## Steering NaTiBrN (R3m) towards a target volume per atom through the biaxial strain in the (11-20) plane

We set out to find which biaxial strain in the (11-20) plane gives NaTiBrN (R3m) a volume per atom of 16.63 Å³, within 0.03 Å³, by calculating with CHGNet 0.3.0 in the chgnet package. Any answer has to come from a short list, since runs are available at -1, 0, +1 and +2 % and nowhere in between.

The first run, at 0 %, gives 16.45 Å³. So far the value is too low. Since stretching a crystal usually gives it more volume, the next setting to try is +1 %, which gives 16.63 Å³. This falls within the tolerance of the target, and the search ends after two runs.